### Finding the pressure at which TiVMnFe (P4mm) reaches a target volume per atom

This section determines which pressure brings the volume per atom of TiVMnFe (P4mm) to 11.88 Å³ within 0.02 Å³, using PBEsol in GPAW. Calculations are available only at 0, 2.5, 5 and 10 GPa.

Beginning at 0 GPa, the calculation returns 12.01 Å³.

So far the value is too high. It is known that pressure lowers the volume per atom. The next run accordingly used 5 GPa and obtained 11.76 Å³.

A straight line through the previous two results crosses the target at about 2.6 GPa. Taking the nearest available setting, 2.5 GPa, yields 11.88 Å³.

With this result inside the tolerance, the search is complete.